ZrSeS (P3m1): finding the biaxial strain in the (0001) plane that gives the wanted phonon-limited hole mobility at 300 K in the strained plane

The phonon-limited hole mobility at 300 K in the strained plane of ZrSeS (P3m1) should come to 19.01 cm²/(V s) (tolerance 0.60 cm²/(V s)). The biaxial strain in the (0001) plane is varied, and each setting is calculated with r2SCAN+D3(BJ) in VASP 6.6.1. The mobility also draws on other calculations: HSE06 bands from VASP, and GGA electron–phonon couplings from Quantum ESPRESSO. Runs can be done only at 0, +1, +2 and +3 %.

Beginning with +2 %, the value comes out at 20.39 cm²/(V s). With the value above target, the next run goes to +1 % to see the trend. It gives 28.61 cm²/(V s). That step made things worse, so the search turns round to +3 %. Result: 18.83 cm²/(V s). This meets the target of 19.01 cm²/(V s). Search ends.